For ScAl2InAs4 (P3m1), which biaxial strain in the (0001) plane brings the effective electron mass to 0.789 mₑ, within 0.010 mₑ? We calculate it with LDA, using VASP. The available runs are at -1.5, -0.75, 0, +0.75 and +1.5 % only.

Starting from 0 %, we obtain 0.924 mₑ.

Too high, and with a single point the direction is unclear. A second run at −0.75 % gives 1.000 mₑ.

Fit a straight line to the last two results and the target lands at roughly +1.33 %. At +1.5 %, the nearest setting, we get 0.794 mₑ.

That is within the tolerance, so the search stops here.